For InAlN2 (P3m1), the biaxial strain in the (0001) plane is adjusted until the calculated strain normal to the plane lies within 0.10 % of 1.06 %. All runs use PBE in Quantum ESPRESSO. Runs can be performed at -2, -1, +1 and +2 %, and at no other setting.

Starting at +2 %, the result is -1.10 %. The current result is too low, and a crystal that is stretched in a plane usually gets thinner across it. The search therefore moves to +1 %. Result: -0.54 %.

A straight line through the two most recent runs puts the target at roughly -1.9 %. The next run uses -2 %, the closest possible setting, and yields 1.07 %. With this result the target of 1.06 % is reached within the tolerance, and the search stops.